TiNbSi4 (F222): locating the biaxial strain in the (010) plane that yields a chosen density

The question is at which biaxial strain in the (010) plane the density of TiNbSi4 (F222) reaches 4.95 g/cm³, within 0.02 g/cm³. Calculations with PBE in VASP 6.6.1 are used to answer it. Only the settings -3.6, -2.4, -1.2 and 0 % were available for the calculations.

The first run, at -2.4 %, gave 5.05 g/cm³.
Since the value so far is too high and stretching a crystal usually lowers its density, the search continued with 0 %. This run gave 4.85 g/cm³.
According to a linear estimate based on the last two runs, the target lies at about -1.2 %. The nearest possible setting is -1.2 %, and it gave 4.95 g/cm³.
This result falls within the accepted tolerance around the target of 4.95 g/cm³. No further setting was tested.